Screening films that contain oxygen for a specified electron affinity

Among 15 films that contain oxygen, a crystal is sought with an electron affinity of 3.02 eV, within a tolerance of 0.20 eV. The electron affinity of each candidate is calculated in turn with PBE+D3(BJ), using SIESTA. Relaxation of the crystal structures was carried out in advance with PBEsol. The candidates, together with their band gaps from earlier calculations, are listed below.

\begin{tabular}{lrrr}
\hline
candidate & crystal structure & film & band gap (eV) \\
\hline
La2S2O(010) & Pnma & 6.1 Å & 2.0 \\
GeSnO4(100) & Cmmm & 9.7 Å & 0.6 \\
Ba2CaB2O6(100) & C2/m & 4.2 Å & 2.5 \\
ZnSb2O6(001) & P4\_2/mnm & 14.0 Å & 0.7 \\
MgSn2O5(001) & Cmcm & 5.1 Å & 0.2 \\
MgZn2CdO4(010) & Cm & 5.0 Å & 1.7 \\
AlInCu2O4(10-10) & P-3m1 & 5.3 Å & 0.8 \\
Bi2SeO2(101) & I4/mmm & 11.1 Å & 1.4 \\
Si3GeO8(010) & Immm & 9.0 Å & 2.9 \\
GeO2(001) & P4\_12\_12 & 9.0 Å & 2.3 \\
LiAlO2(11-20) & R-3m & 11.2 Å & 3.7 \\
CdO(10-10) & wurtzite & 15.7 Å & 0.3 \\
MgZnO2(11-20) & R3m & 6.5 Å & 2.2 \\
SiO2(001) & P4\_12\_12 & 5.3 Å & 3.5 \\
SnO2(0001) & P3\_121 & 8.3 Å & 1.8 \\
\hline
\end{tabular}

Earlier results for films that contain oxygen show that those with a larger band gap mostly have a smaller electron affinity, and this guides the choice of candidates.

The first calculation, for MgZn2CdO4(010), gives an electron affinity of 3.92 eV. This result is too high, so a crystal with a larger band gap is taken next: MgZnO2(11-20), with a band gap of 2.2 eV. It gives 3.08 eV. Accordingly, this is the crystal that was looked for, and no further candidates need be examined.